### Share of Zr replaced by Sc as a means to set the density of states near the Fermi level of ZrHfSiGe (Pmn2_1)

For ZrHfSiGe (Pmn2_1), the density of states near the Fermi level is to reach 0.43 states/eV per atom, within 0.01 states/eV per atom. The share of Zr replaced by Sc needed for this is found with PBEsol calculations in VASP 6.6.1. Runs are available only at 0, 25, 50, 75 and 100 %.

Starting at 50 %, the value is 0.39 states/eV per atom. This is below the target. A second run, at 75 %, is needed to find the direction. It gives 0.43 states/eV per atom. This lies close enough to the target of 0.43 states/eV per atom. The search stops after two runs.